# Finding a target density of states near the Fermi level among crystals that contain lutetium

Which of 11 crystals that contain lutetium has a density of states near the Fermi level of 0.19 states/eV per atom, within 0.02 states/eV per atom? I calculated the density of states near the Fermi level with PBE+D3 in CP2K, one candidate at a time.

I already had the mean atomic mass for each candidate, as given below.

<table>
<tr><th>candidate</th><th>structure</th><th>mean atomic mass (u)</th></tr>
<tr><td>LaLuSn6</td><td>P4/mmm</td><td>128</td></tr>
<tr><td>LuS</td><td>NiAs type</td><td>104</td></tr>
<tr><td>Lu2BiSb</td><td>R-3m</td><td>170</td></tr>
<tr><td>LuIn3</td><td>Cu3Au type</td><td>130</td></tr>
<tr><td>LuS</td><td>wurtzite</td><td>104</td></tr>
<tr><td>LuS</td><td>zinc blende</td><td>104</td></tr>
<tr><td>LuTe</td><td>rock salt</td><td>151</td></tr>
<tr><td>LuSe</td><td>rock salt</td><td>127</td></tr>
<tr><td>LuS</td><td>rock salt</td><td>104</td></tr>
<tr><td>Lu2BiP</td><td>R-3m</td><td>147</td></tr>
<tr><td>Lu2BiAs</td><td>R-3m</td><td>158</td></tr>
</table>

For crystals that contain lutetium, earlier results indicate that a higher mean atomic mass mostly goes with a smaller value of density of states near the Fermi level, and I chose the candidates with this in mind.

My first calculation was for LuSe. The result is 0.47 states/eV per atom.

Too high, so I looked for a higher mean atomic mass and took Lu2BiP (147 u). The result is 0.30 states/eV per atom.

A straight line through the last two results puts the target at a mean atomic mass of about 160 u. Of the remaining candidates, Lu2BiAs comes nearest, at 158 u. It gives 0.18 states/eV per atom.

This crystal is the one I was looking for.